Setting strain along [100] under uniaxial stress for a target volume per atom in Ga2InP3 (Cmc2_1)

The question is at which strain along [100] under uniaxial stress the volume per atom of Ga2InP3 (Cmc2_1) reaches 21.66 Å³, within 0.02 Å³. Calculations with PET-OMAD-S in UPET answer it. Each run must use one of the settings -1, 0, +1 and +2 %.

The search starts at 0 %. The value there is 21.77 Å³.

The value so far is too high. It is known that stretching a crystal usually gives it more volume. The next setting is chosen on the side this points to. That setting is −1 %. It gives 21.66 Å³.

This lies within the tolerance, and the search ends.